### NaAuBr2 (R-3m): the pressure required for a prescribed density

Calculations at the PET-OMat-S level in UPET 0.3.1 were used to locate the pressure at which NaAuBr2 (R-3m) attains a density of 6.04 g/cm³, to within 0.02 g/cm³. Runs can be carried out only at 0, 0.5, 1 and 2 GPa, with no intermediate settings.

At 1 GPa, the initial run returns 6.22 g/cm³. It is known that pressure raises the density. As the value reached so far is too high, the search moves to the side this points to, where 0 GPa gives 6.03 g/cm³. This agrees with the target of 6.04 g/cm³ within the tolerance, and the search therefore ends here. By interpolating between the calculated points, we estimate that exactly 6.04 g/cm³ is reached near 0.053 GPa.